Crystals of space group Pmmm: screening by linear thermal expansion coefficient at 300 K

Goal: which of 10 crystals of space group Pmmm has a linear thermal expansion coefficient at 300 K of 6.6 ×10⁻⁶/K, within 0.1 ×10⁻⁶/K? Linear thermal expansion coefficient at 300 K calculated one candidate at a time, with PBEsol in Quantum ESPRESSO.

The table lists the shear modulus for each candidate. These values come from earlier calculations.

| candidate | shear modulus (GPa) |
|---|---|
| HfNbB4 | 239 |
| MgTiB4 | 192 |
| MgScB4 | 166 |
| HfTaB4 | 241 |
| ScHfB4 | 234 |
| TiTaAl2 | 72 |
| HfAlB4 | 147 |
| YZrB4 | 201 |
| HfTiB4 | 257 |
| YScB4 | 174 |

Among crystals of space group Pmmm, earlier results link a higher shear modulus to a smaller linear thermal expansion coefficient at 300 K in most cases. The choice follows this. Run 1 is MgTiB4. Its linear thermal expansion coefficient at 300 K comes out at 6.3 ×10⁻⁶/K. This is below the target, so a crystal with a lower shear modulus is next: YScB4, with 174 GPa. It gives 5.9 ×10⁻⁶/K. YScB4 breaks the trend. Cannot rely on shear modulus alone. Search goes on. Under target, so lower shear modulus next. Candidate HfAlB4, shear modulus 147 GPa. Result: 7.5 ×10⁻⁶/K. Linear estimate: shear modulus near 162 GPa. Nearest remaining candidate is MgScB4, at 166 GPa. Got 6.6 ×10⁻⁶/K. The crystal we looked for is found. The search ends.